Among 11 crystals that contain magnesium, we search for one with a formation energy of −3.314 eV/atom within 0.090 eV/atom, calculating each candidate separately with PBE+U in VASP.

The table gives the known mean atomic mass of the candidates.

| candidate | structure | mean atomic mass (u) |
|---|---|---|
| Mg3Mn3CrO8 | C2/m | 27.8 |
| MgMnPtO4 | Imma | 48.3 |
| EuMgIn3Pd | P2_1/m | 104.5 |
| Mg3Cr8NiO16 | Cm | 28.7 |
| Cs3MgCo2F9 | P6_3/mmc | 47.5 |
| MgMnCd3O6 | R-3c | 46.6 |
| Cs3MgFe2F9 | P6_3/mmc | 47.0 |
| SrMg3Ni2O6 | Cm | 31.2 |
| Eu2MgCdP3 | C2/m | 76.2 |
| Mg4GaFeO7 | P6_3/mmc | 25.8 |
| KMgCrF6 | Imma | 25.5 |

Here we rely on earlier results for crystals that contain magnesium, in which a higher mean atomic mass mostly goes together with a higher formation energy.

The first candidate is EuMgIn3Pd, whose formation energy comes out as −0.441 eV/atom. Too high, then. Next is KMgCrF6, whose mean atomic mass of 25.5 u is lower, and it yields −3.356 eV/atom. Here we have found the crystal in question, and no further run is needed.